### Finding a crystal with a chosen bulk modulus among crystals that contain phosphorus

The task is to find, among 13 crystals that contain phosphorus, a crystal whose bulk modulus is 74.51 GPa within 3.00 GPa. The calculations use SevenNet-0 in SevenNet 0.13.0. They are done one candidate at a time.

The formation energy of every candidate is known from earlier calculations. Here they are.

```json
[
  {"candidate": "Al3GaIn2P6", "structure": "P31m", "formation energy (eV/atom)": -0.457},
  {"candidate": "AlBPN", "structure": "P3m1", "formation energy (eV/atom)": -0.677},
  {"candidate": "Ga5AsP4", "structure": "I-4m2", "formation energy (eV/atom)": -0.409},
  {"candidate": "Ga7Sb2P5", "structure": "R3m", "formation energy (eV/atom)": -0.298},
  {"candidate": "AlGaIn3P5", "structure": "C222_1", "formation energy (eV/atom)": -0.328},
  {"candidate": "Mn3Co4WP4", "structure": "Pm", "formation energy (eV/atom)": -0.646},
  {"candidate": "GaB3P4", "structure": "P-43m", "formation energy (eV/atom)": -0.283},
  {"candidate": "MgGeAsP", "structure": "I2_12_12_1", "formation energy (eV/atom)": -0.314},
  {"candidate": "Al2PN", "structure": "P3m1", "formation energy (eV/atom)": -0.734},
  {"candidate": "Y3InP2N2", "structure": "P4/mmm", "formation energy (eV/atom)": -0.961},
  {"candidate": "Li2Cd2PN", "structure": "R3m", "formation energy (eV/atom)": -0.152},
  {"candidate": "Al3In5P8", "structure": "R3m", "formation energy (eV/atom)": -0.353},
  {"candidate": "Cd2SiGeP4", "structure": "I-4", "formation energy (eV/atom)": -0.169}
]
```

For crystals that contain phosphorus, formation energy and bulk modulus tend to move in opposite directions. A higher formation energy mostly means a lower bulk modulus. This trend steers the search.

First candidate: MgGeAsP, with a bulk modulus of 56.36 GPa. The result is too low. Ga5AsP4 has a lower formation energy, namely -0.409 eV/atom. It comes out at 70.12 GPa. Linear estimate from the last two results: formation energy about -0.439 eV/atom. Closest remaining candidate Al3GaIn2P6 (-0.457 eV/atom) gives 75.22 GPa. The target was 74.51 GPa. This crystal meets it, so the search stops here.